Finding a crystal with a chosen work function among films that contain copper

Consider 11 films that contain copper. Using PBE in Quantum ESPRESSO 7.5, we calculate the work function candidate by candidate until one reaches 4.0 eV within 0.1 eV.

The mean nearest-neighbour distance of every candidate is already known from earlier calculations, and the values are collected in the following table.

| candidate | crystal structure | film | mean nearest-neighbour distance (Å) |
|---|---|---|---|
| NiCu5(010) | C2/m | 3.6 Å | 2.4573 |
| MnCu(11-20) | R-3m | 9.0 Å | 2.5553 |
| Sc3Cu2Au4(001) | – | 13 Å, Cu at the surface | 2.7946 |
| ZrTiCu2(110) | P4/mmm | 8.9 Å | 2.5786 |
| Al3CuIr(11-20) | P3m1 | 6.3 Å | 2.4888 |
| Ti3Al2Cu(001) | P2/m | 20.4 Å | 2.6883 |
| LaCuAg(11-20) | P-6m2 | 6.9 Å | 2.7858 |
| MgCu2O3(010) | Pmmn | 9.5 Å | 1.9635 |
| CuRh2(101) | I4/mcm | 7.3 Å | 2.5041 |
| Al5Ni2Cu3(110) | P4/mmm | 6.2 Å | 2.5120 |
| Ti2Al3Cu(010) | Cm | 5.8 Å | 2.6044 |

For films that contain copper, earlier results indicate that mean nearest-neighbour distance and work function mostly run against each other. A larger mean nearest-neighbour distance tends to mean a smaller value of work function, and we let this steer the search.

Beginning with LaCuAg(11-20), we find 3.4 eV.

We are below the target and therefore move to a smaller mean nearest-neighbour distance. For MnCu(11-20), at 2.5553 Å, we find 4.1 eV.

With this result the search ends, since the crystal matches the target of 4.0 eV.